**Finding the biaxial strain in the (001) plane that gives Al3In3Co2Au2 (Pm) the wanted density**

The goal is a density of 8.78 g/cm³ for Al3In3Co2Au2 (Pm), within 0.02 g/cm³. We change the biaxial strain in the (001) plane and calculate the density with PBE, using Quantum ESPRESSO. You can run the calculation at -2.4, -1.2, 0, +1.2 and +2.4 %, but at no other setting.

Run 1 is at +2.4 %. We get 8.47 g/cm³.

The current value is too low. Because stretching a crystal usually lowers its density, the next setting is +1.2 %. This run gives 8.56 g/cm³.

We draw a straight line through the last two results. It meets the target at about -1.7 %. We run at -1.2 %, the closest setting we have, and get 8.72 g/cm³.

A linear estimate from the last two runs gives about -2.1 %. The nearest setting available is -2.4 %. There we get 8.78 g/cm³.

We are close enough to 8.78 g/cm³ now, so we stop. In total we made four runs.